I wanted to find the pressure at which Co4NiSi10 (Immm) has a lattice parameter c of 18.619 Å (tolerance 0.010 Å), so I ran CP2K 2026.2 with LDA at several settings. I can't choose the setting freely. The runs can be done at 0, 2, 4 and 8 GPa and at no other values.

Starting at 0 GPa, I got a value of 18.675 Å. The value so far was too high. Since pressure usually shortens the lattice parameters, I knew which side to go to, and the next run at 4 GPa gave 18.554 Å. The last two runs, joined by a straight line, point to about 1.9 GPa. I went with 2 GPa, the closest I could do, which gave 18.613 Å. That falls within the tolerance, so I did not need further runs. It took three runs in all.